# Finding a target volume per atom in crystals of space group P-3m1 that contain oxygen

This search covers 9 crystals of space group P-3m1 that contain oxygen. The target is a volume per atom of 14.2 Å³, within 0.8 Å³, and each candidate gets its own PBE+D3(BJ) run in the unnamed plane-wave code.

Each candidate's mean atomic mass is given here:

\begin{tabular}{lr}
\hline
candidate & mean atomic mass (u) \\
\hline
La2O3 & 65.16 \\
MgH2O2 & 11.66 \\
B2O & 12.54 \\
Al2Te2O & 65.03 \\
Cs2O & 93.94 \\
Tl2Te2O & 135.99 \\
Rb2O & 62.31 \\
Ga2O3 & 37.49 \\
SnO2 & 50.24 \\
\hline
\end{tabular}

We use a trend from earlier results for crystals of space group P-3m1 that contain oxygen: where the mean atomic mass is higher, the volume per atom is mostly larger.

We start with B2O, which gives 9.0 Å³.

Since the result is too low, the next candidate has a higher mean atomic mass: Ga2O3, at 37.49 u, giving 10.7 Å³.

Fitting a straight line to the last two results points to about 88.86 u in mean atomic mass. Among those left, Cs2O is nearest with 93.94 u. Its result is 34.2 Å³.

The linear estimate is a mean atomic mass of about 45.90 u. The closest remaining candidate is SnO2, at 50.24 u, which gives 13.7 Å³.

That matches 14.2 Å³. The search ends after four runs.